We want the share of Ta replaced by Nb at which TaB (rock salt) has a lattice parameter a of 4.589 Å, within 0.001 Å. The calculations for this are done with MS-PBEl in VASP. The available settings are 0, 25, 50, 75 and 100 %, and runs can only be done at these values.

At 75 %, the first calculation gives 4.595 Å.
Too high. To see which way the value moves, we need a second run, this time at 50 %. It gives 4.589 Å.
Good, that lies within the tolerance of the target value. The search ends here.